**Finding the biaxial strain in the (0001) plane that gives ZrHfMo4N6 (P312) a chosen density**

Calculations with PET-OMAD-S, run in UPET 0.3.1, can tell us at which biaxial strain in the (0001) plane the density of ZrHfMo4N6 (P312) comes to 9.72 g/cm³, within a tolerance of 0.01 g/cm³. It helps to keep in mind that the calculations cover just -1, -0.5, 0, +0.5 and +1 %, and nothing beyond these settings.

We begin at +1 %, which gives 9.66 g/cm³. It is known that stretching a crystal usually lowers its density. Because the result obtained so far is too low, the next run uses 0 %, and it yields 9.79 g/cm³. Drawing a straight line through the two most recent results points to about +0.54 %. We take the closest setting, +0.5 %, and get 9.72 g/cm³. This is close enough to the target of 9.72 g/cm³, so the search stops after three runs.

The following table gathers the runs from the account above, from first to last.

```
strain (%)  density (g/cm³)
1                      9.66
0                      9.79
0.5                    9.72
```